Crystals that contain nitrogen: locating a crystal with a chosen minimum direct gap

This search covers 11 crystals that contain nitrogen. We seek a minimum direct gap of 1.2 eV within 0.1 eV. Each candidate is calculated in turn with r2SCAN in GPAW. All geometries had been optimized with PBEsol before this work.

For each candidate, the known mean atomic mass is given below.

```json
[
  {"candidate": "AlN", "structure": "zinc blende", "mean atomic mass (u)": 20.49},
  {"candidate": "Sc2AlN3", "structure": "I-4m2", "mean atomic mass (u)": 26.49},
  {"candidate": "GaAlN2", "structure": "R-3m", "mean atomic mass (u)": 31.18},
  {"candidate": "Hf3N4", "structure": "I-43d", "mean atomic mass (u)": 84.50},
  {"candidate": "Ba2ZnN2", "structure": "I4/mmm", "mean atomic mass (u)": 73.61},
  {"candidate": "YScGaN3", "structure": "P3m1", "mean atomic mass (u)": 40.93},
  {"candidate": "Si2N2O", "structure": "Cmc2_1", "mean atomic mass (u)": 20.04},
  {"candidate": "Sc2AlInN4", "structure": "Pmmm", "mean atomic mass (u)": 35.97},
  {"candidate": "ScGaN2", "structure": "P-4m2", "mean atomic mass (u)": 35.67},
  {"candidate": "AlN", "structure": "wurtzite", "mean atomic mass (u)": 20.49},
  {"candidate": "Ti2SeN2", "structure": "Cmc2_1", "mean atomic mass (u)": 40.54}
]
```

This trend holds for crystals that contain nitrogen in earlier results: a higher mean atomic mass mostly means a smaller minimum direct gap. It guides the next choice. We start with Sc2AlN3. It gives 2.8 eV. Too high, so a crystal with a higher mean atomic mass is tried: Ti2SeN2, at 40.54 u, which gives 1.2 eV. The tolerance is met. The search is complete after two runs.